**A prescribed volume per atom for Ti2V3MoN6 (P3m1) and the pressure required to reach it**

Calculations with MACE-MPA-0, performed with MACE, are used to establish at which pressure the volume per atom of Ti2V3MoN6 (P3m1) comes to 8.943 Å³ within 0.020 Å³. The settings open to calculation are restricted to 0, 5, 10 and 15 GPa.

The search is begun at 15 GPa, where 8.797 Å³ is obtained. The value obtained so far is too low. Since pressure lowers the volume per atom, the next run is made at 5 GPa, which gives 9.089 Å³. A straight line through the last two runs reaches the target at about 10.0 GPa. The nearest available setting is 10 GPa, which gives 8.934 Å³. The tolerance is thereby met, and no further runs are needed.